### Finding the pressure that gives TiCu (P4/nmm) a target lattice parameter a

Which pressure brings the lattice parameter a of TiCu (P4/nmm) to 3.043 Å, within 0.009 Å? The answer is sought with PBE in GPAW. Calculations are available only at the following settings: 0, 4, 8 and 16 GPa.

The first run, at 16 GPa, gives 3.022 Å.

The value so far is too low. Since pressure usually shortens the lattice parameters, the next run moves to 4 GPa, which gives 3.096 Å.

The target lies between the results at 4 GPa and 16 GPa, so 8 GPa comes next. It gives 3.069 Å.

No setting meets the tolerance. The target of 3.043 Å lies between the results for the neighbouring settings 8 GPa and 16 GPa, but neither is close enough. The nearer one is 16 GPa, with 3.022 Å. A straight line between the two results reaches the target at about 12.4 GPa.